# Finding the biaxial strain in the (001) plane at which Co7Pt (Fm-3m) attains a target volume per atom

Calculations with VASP at the r2SCAN level were used to find the biaxial strain in the (001) plane for which the volume per atom of Co7Pt (Fm-3m) lies within 0.01 Å³ of 11.72 Å³. Only a fixed set of settings could be run, namely 0, +1, +2 and +3 %.

The starting point was +3 %, where the value came out as 11.77 Å³.

It is known that stretching a crystal usually gives it more volume. Because the current value was too high, this pointed to +1 % as the next setting, and the run there gave 11.65 Å³.

A linear estimate from the last two results puts the target near +2.2 %. I used the closest available setting, +2 %, which gave 11.72 Å³.

Since this value lies within the tolerance, no further runs were needed, and the search took three runs in total.